The task: find the share of N replaced by P that gives GaN (rock salt) a lattice parameter a of 5.039 Å, within 0.040 Å. We use HSE06 in the unnamed code. The available runs use 0, 25, 50, 75 and 100 %, and nothing lies in between.

A first run at 100 % returns 5.114 Å. The search starts at the end of the available range, but the value there is too high. As a result, every remaining candidate lies on one side, and 50 % comes next. It yields 4.732 Å. The target falls between the values at 50 % and 100 %. We therefore choose 75 %, between the two, and get 4.937 Å. The search ends without a setting that fits. The results for the neighbours 75 % and 100 % enclose the target of 5.039 Å, but each misses it by more than the tolerance. The best available choice is 100 %, which gives 5.114 Å, while a straight line between the two points reaches 5.039 Å at about 89 %.